Goal: find the share of Se replaced by S at which the band gap of GaSe (single layer) reaches 2.001 eV, within 0.030 eV. We run WC calculations in SIESTA. The structures come from an earlier relaxation with PBE, a different method from the one used here. We can run the calculations only at 0, 25, 50, 75 and 100 %.

Starting point 75 %. Result: 2.167 eV.

The result lies above the target. To find out which way to go, we run at 50 % and get 2.011 eV. The result falls within the tolerance, and the search ends.